The search covers 10 crystals that contain iron, of which one with a degree of spin polarisation near the Fermi level of 59.3 %, to within 3.0 %, is required. Each candidate is calculated individually with HSE06 in the unnamed plane-wave code. Previous calculations supply the following values of the volume per atom for the candidates.

```
candidate           volume per atom (Å³)
SrYFe2O5 (P4/mmm)                 12.390
InFe (P6/mmm)                     19.461
FeCo2Pb (Heusler)                 14.413
Fe2NiPt5 (I4/mmm)                 14.334
Fe2NiSn (F-43m)                   13.692
BaYFe2O5 (P4/mmm)                 12.794
Fe3Pt (Cu3Au type)                13.498
GaFeCo2 (Heusler)                 11.974
Fe3As (P6_3/mmc)                  13.098
Fe7Cu (Fm-3m)                     12.742
```

In earlier results for crystals that contain iron, the volume per atom and the degree of spin polarisation near the Fermi level mostly move in opposite directions, those with a larger volume per atom having a lower degree of spin polarisation near the Fermi level. This serves as a guide to the choice.

Fe2NiPt5 is calculated first and gives 36.4 %. To raise the result, the search moves to a smaller volume per atom, selecting Fe7Cu (12.742 Å³). The value obtained is 55.0 %. A linear estimate from the last two results suggests a volume per atom of roughly 12.374 Å³. Among the candidates left, SrYFe2O5 (12.390 Å³) is nearest, and its calculation yields 100.0 %. The search concluded without a result after three runs. Taken together with the guiding criterion, the computed values indicate a volume per atom between 12.390 Å³ and 12.742 Å³ for the sought crystal, but no untried candidate lies within that range. Of the crystals studied, Fe7Cu came nearest, with 55.0 %.